**Screening films with (11-20) faces that contain sulfur for a target ionisation energy**

Which of 10 films with (11-20) faces that contain sulfur has an ionisation energy of 6.58 eV, within 0.08 eV? The ionisation energy is calculated with r2SCAN in VASP 6.6.1, one candidate at a time. Geometries come from an earlier relaxation with PBEsol.

The band gap of each candidate is known from earlier calculations:

<table>
<tr><th>candidate</th><th>crystal structure</th><th>film</th><th>band gap (eV)</th></tr>
<tr><td>ZnHgS2(11-20)</td><td>–</td><td>8 Å, S at the surface</td><td>1.780</td></tr>
<tr><td>MgSnCS(11-20)</td><td>R3m</td><td>5.7 Å</td><td>0.256</td></tr>
<tr><td>Mg5SeS4(11-20)</td><td>R3m</td><td>8.1 Å</td><td>3.676</td></tr>
<tr><td>Al2CS(11-20)</td><td>R3m</td><td>6.9 Å</td><td>1.397</td></tr>
<tr><td>Cd5SeS4(11-20)</td><td>R3m</td><td>4.2 Å</td><td>2.446</td></tr>
<tr><td>Pb5SeS4(11-20)</td><td>R-3m</td><td>8.4 Å</td><td>1.516</td></tr>
<tr><td>Mg3TeSeS(11-20)</td><td>P3m1</td><td>4.2 Å</td><td>3.541</td></tr>
<tr><td>Pb2SeS(11-20)</td><td>P3m1</td><td>10.1 Å</td><td>1.746</td></tr>
<tr><td>Mg2SeS(11-20)</td><td>R-3m</td><td>7.5 Å</td><td>2.095</td></tr>
<tr><td>MgZnSeS(11-20)</td><td>R3m</td><td>6.0 Å</td><td>3.029</td></tr>
</table>

Among films with (11-20) faces that contain sulfur, a larger band gap has mostly gone with a higher ionisation energy in earlier results, and the search uses this.

We start with MgSnCS(11-20) and obtain 3.56 eV. Too low, so next comes a crystal with a larger band gap: Mg3TeSeS(11-20), at 3.541 eV. It gives 6.43 eV. Since that is too low, Mg5SeS4(11-20), with a larger band gap of 3.676 eV, is next. Result: 6.57 eV. It meets the target 6.58 eV, and the search ends with this crystal.